Which share of S replaced by P brings TaMoS4 (sheet) to the target density of states near the Fermi level?

We want the share of S replaced by P that brings the density of states near the Fermi level of TaMoS4 (sheet) to 0.50 states/eV per atom, allowing 0.01 states/eV per atom either way. Calculations with optB86b-vdW in VASP settle this. For the structures, we relied on a prior relaxation with PBE. The workflow supports runs at 0, 4.17, 6.25 and 12.5 % and at no other settings.

At 4.17 %, the first run gives 0.47 states/eV per atom. We are below the target but do not yet know which way to go, so we also run at 0 %. That gives 0.43 states/eV per atom. Drawing a straight line through the last two results puts the target at about 7.3 %. We run at 6.25 %, the closest setting available, and get 0.50 states/eV per atom. This is close enough to the target of 0.50 states/eV per atom, and the search ends after three runs.